The question here is the biaxial strain in the (0001) plane at which GaInO3 (R3c) attains a mean nearest-neighbour distance of 1.9792 Å, within 0.0020 Å, and it is answered by calculations with WC in SIESTA. Runs could be performed at -1.5, 0, +1.5 and +3 % and at no other settings.

The first run, at +1.5 %, gives 2.0081 Å.

Here the value was too high, and stretching a crystal usually moves its atoms apart. The next setting chosen on that basis was 0 %, giving 1.9931 Å.

The last two runs, joined by a straight line, point to about −1.4 %. The closest available setting, −1.5 %, gives 1.9787 Å.

That result is within the tolerance, and no further runs were needed.